Suppose we need V2CdO6 (Fm-3m) with a mean nearest-neighbour distance of 1.924 Å, within 0.003 Å. Which pressure achieves this? Calculations with PBE in VASP will tell. Calculations are available only at the following settings: 0, 5, 10, 15 and 20 GPa.

At 0 GPa, the first result is 1.955 Å. Recall that pressure usually brings the atoms closer together. The value so far being too high, the next run takes 5 GPa, and the result is 1.939 Å.

From a linear estimate based on the last two results, the target lies near 9.7 GPa. At 10 GPa, the closest setting, the result is 1.925 Å. That value lies close enough to the target of 1.924 Å, and the search stops after three runs.